At which pressure does PtRuS4 (Cmmm) reach a lattice parameter b of 7.569 Å, within 0.010 Å? We answer that by running PET-OMat-S calculations in UPET. We can only run it at 0, 3, 6 and 9 GPa, so those are the settings to pick from.

First try: 0 GPa, which gives 7.645 Å. We know that pressure usually shortens the lattice parameters. With the current value too high, the sensible next step is 6 GPa, and that gives 7.508 Å. The linear estimate from the last two runs puts the target at about 3.3 GPa. At 3 GPa, the nearest option, we get 7.574 Å. This result meets the target within the tolerance, and with three runs made, we're finished.